**Locating a target band gap for NaLiCl2 (P4/mmm) by scanning the biaxial strain in the (001) plane**

We determine the biaxial strain in the (001) plane at which the band gap of NaLiCl2 (P4/mmm) reaches 7.25 eV within 0.01 eV, using B3LYP calculations in Quantum ESPRESSO. Geometry relaxation had been carried out with PBE before these calculations. Runs are available at -4.5, -3, -1.5 and 0 % and at no intermediate values.

We start at 0 % and obtain 7.17 eV.

An initial calculation at the limit of the range gave a value below the target. Only settings in one direction are therefore left, and -1.5 % follows with 7.25 eV.

This value is within the tolerance, and the search stops here after two runs.